The aim was to identify, among 12 crystals that contain tin, a crystal whose density of states near the Fermi level equals 0.14 states/eV per atom to within 0.01 states/eV per atom. Calculations at the PBEsol level were run with GPAW for one candidate at a time. The table below gives the volume per atom of each candidate, as obtained in earlier calculations.

| candidate | structure | volume per atom (Å³) |
|---|---|---|
| GeSn2C5 | Pmm2 | 14.6 |
| NiCuPdSn | F-43m | 14.2 |
| InAg7AuSn | Pm | 18.2 |
| PdPtSiSn | Pmc2_1 | 17.2 |
| GeSnC | P3m1 | 18.0 |
| Ge3Sn | P2_1/m | 25.7 |
| SnPbSeS | P3m1 | 26.7 |
| CdSnTeSe | Cm | 26.5 |
| In2Cu3Sn | Amm2 | 17.6 |
| LiInSn | half-Heusler | 24.7 |
| LiAgPtSn | F-43m | 16.4 |
| Au2SnBi | P-6m2 | 24.0 |

Among crystals that contain tin, a larger volume per atom has mostly been found together with a lower density of states near the Fermi level in earlier results. The choice of the next candidate is guided by this.

The search was started with LiAgPtSn. Its density of states near the Fermi level was found to be 0.31 states/eV per atom.

The value exceeds the target. Accordingly, Au2SnBi, whose volume per atom is larger at 24.0 Å³, was calculated next and yielded 0.42 states/eV per atom.

Contrary to the rule of thumb, the result for Au2SnBi departed from the target. The volume per atom alone is thus insufficient as a guide, and the search was continued. A result above the target was obtained, so SnPbSeS was selected, having a larger volume per atom of 26.7 Å³. The calculation gave 0.09 states/eV per atom.

A linear estimate from the last two results placed the target at a volume per atom of about 26.3 Å³. The nearest candidate left was CdSnTeSe (26.5 Å³), which gave 0.14 states/eV per atom.

The target of 0.14 states/eV per atom is thus met within the tolerance, and the search is concluded after four runs.